B5As2P3 (R3m): search over strain along [0001] under uniaxial stress for a target transverse strain

Task: find the strain along [0001] under uniaxial stress at which the transverse strain of B5As2P3 (R3m) reached -0.364 %, within 0.040 %. Calculations were run with GFN1-xTB in tblite. Settings available for the runs: -3, -1.5, +1.5 and +3 %. Nothing in between could be run.

Started at -1.5 %. Result: 0.208 %. So far the result was too high. It is known that a crystal that is stretched in one direction usually shrinks across it. On that basis +3 % was chosen next. It gave -0.352 %. That met the target within the tolerance. The search was closed after two runs.